## Dependence of the volume per atom of Sc3BN4 (Pm) on the pressure and search for a target value

The pressure at which the volume per atom of Sc3BN4 (Pm) reaches 11.38 Å³, within 0.04 Å³, is determined from calculations with PBEsol in GPAW 26.7.0. Runs can be carried out at 0, 3, 6 and 9 GPa and at no other settings.

A first run at 0 GPa gives 11.93 Å³.

Because pressure lowers the volume per atom, and the current value is too high, the search was moved to 3 GPa. There, 11.64 Å³ was obtained.

A straight line through the last two results reaches the target at about 5.7 GPa. The nearest available setting, 6 GPa, gives 11.40 Å³.

The result therefore agrees with the target of 11.38 Å³ within the tolerance, so no further runs were made. In total, three runs were required.